In this example, the question is which of 11 crystals of space group I4_1md that contain germanium has a mean nearest-neighbour distance of 2.670 Å, within 0.030 Å. We calculate the mean nearest-neighbour distance for one candidate at a time, using SevenNet-l3i5 in SevenNet 0.13.0. Before starting, here is the mean atomic mass of each candidate, which is already known.

| candidate | mean atomic mass (u) |
|---|---|
| LaGaGe | 94 |
| SmAlGe | 83 |
| HfGeO4 | 53 |
| YAlGe | 63 |
| SiGeO4 | 27 |
| GeSnO4 | 43 |
| LaIrGe | 135 |
| NdAlGe | 81 |
| LaAlGe | 80 |
| LaPtGe | 136 |
| CeAlGe | 80 |

Earlier results for crystals of space group I4_1md that contain germanium show that those with a higher mean atomic mass mostly have a larger mean nearest-neighbour distance. We can use this to guide the choice.

As a first try, SiGeO4 gives 1.798 Å. That falls short, so the next candidate is LaGaGe, with a higher mean atomic mass of 94 u. Its result is 2.765 Å. Using a straight line through the two latest results, the estimate is a mean atomic mass of about 87 u. Of the candidates left, SmAlGe (83 u) is closest, and its result is 2.702 Å. That is too high, so next is a crystal with a lower mean atomic mass: LaAlGe, at 80 u. It gives 2.756 Å. Here LaAlGe breaks the rule of thumb, since its result lies further from the target. This shows that mean atomic mass is not everything, so we keep searching. Because the result is too high, we choose YAlGe, whose mean atomic mass of 63 u is lower. Its result is 2.673 Å. This crystal matches the target, which ends the search after five runs.